The search covers 12 crystals of four elements. Its aim is a minimum direct gap of 0.86 eV, within 0.03 eV. Each step is one calculation with PBE+rVV10L in VASP 6.6.1. Before these calculations, all structures were relaxed with PBE+D3(BJ). For each candidate, the mean atomic mass is known in advance:

| candidate | structure | mean atomic mass (u) |
|---|---|---|
| Mo4Te3Se2S3 | Pm | 85.1 |
| Bi3SbTe3Se3 | Pm | 136.8 |
| WMoSeS3 | Pm | 75.8 |
| W3MoSe7S | P3m1 | 102.7 |
| LaBiS2O | P4/nmm | 85.6 |
| HfTi2GeO8 | Pmm2 | 39.6 |
| ZrHfSe2S2 | P3m1 | 82.0 |
| WMoTe2Se2 | P3m1 | 115.5 |
| Sb2PI2Cl | Pmc2_1 | 94.0 |
| ZrSnSeS3 | P3m1 | 64.2 |
| Sc3SbTe3Se3 | Pm | 87.6 |
| VReTeS3 | Pmn2_1 | 76.8 |

The choice of candidate follows a rule for crystals of four elements. In earlier results, a higher mean atomic mass mostly came with a smaller minimum direct gap.

The calculation for Mo4Te3Se2S3 comes first. Its minimum direct gap is 0.90 eV. The target is lower. Hence Sc3SbTe3Se3 is tried, whose mean atomic mass is higher at 87.6 u. Its value is 0.87 eV. This is the crystal sought. The search stops after two runs.